The task is to identify which of 12 crystals of space group F-43m has a transverse speed of sound within 0.10 km/s of 2.62 km/s, calculating the transverse speed of sound with PET-OMAD-S in UPET for one candidate at a time.

The table below lists the volume per atom of every candidate, taken from earlier calculations.

| candidate | volume per atom (Å³) |
|---|---|
| Si7PbC8 | 11.21 |
| Si7GeC8 | 10.53 |
| Be5Co | 7.92 |
| GeSn5N8 | 12.64 |
| TiTaRuW | 15.31 |
| Si7SnC8 | 10.99 |
| HfInIrRu | 16.37 |
| NaLiSiH6 | 9.63 |
| Li2AlRh | 13.05 |
| Li2GaIr | 12.94 |
| Al2AsP | 21.63 |
| NbVMo2 | 15.21 |

For crystals of space group F-43m, earlier results indicate that the transverse speed of sound is mostly lower where the volume per atom is larger. The choice of candidates follows this trend.

Candidate 1, Si7PbC8, yields 5.44 km/s. To bring the value down, HfInIrRu is chosen for its larger volume per atom of 16.37 Å³. It yields 2.63 km/s. With this result the crystal in question is found, after two runs.